Search for the biaxial strain in the (001) plane that yields a target mean nearest-neighbour distance in Si2Ge3Sn (Cc)

This search addresses the biaxial strain in the (001) plane at which Si2Ge3Sn (Cc) attains a mean nearest-neighbour distance of 2.481 Å (tolerance 0.001 Å), using tblite 0.8.0 at the GFN1-xTB level. No settings other than -1.5, -0.75, 0, +0.75 and +1.5 % were available for the calculations.

At 0 %, a value of 2.469 Å is obtained.

+1.5 % was tried next, because the value so far was too low and stretching a crystal usually moves its atoms apart. It gave 2.481 Å.

This result is within the tolerance, so the search was concluded.